We sought the pressure at which the density of InN (wurtzite) reaches 7.16 g/cm³ within 0.01 g/cm³, using PBEsol calculations in GPAW. Calculations are available only at the following settings: 0, 1.5, 3 and 4.5 GPa.

An initial calculation at 0 GPa yields 6.94 g/cm³. Because pressure raises the density, a value that is too low indicates on which side the target lies. The next run was therefore made at 3 GPa and yielded 7.09 g/cm³.

A straight line through the last two runs reaches the target at about 4.4 GPa. The nearest available setting, 4.5 GPa, gives 7.16 g/cm³. The tolerance is thus satisfied, and the search terminates after three runs.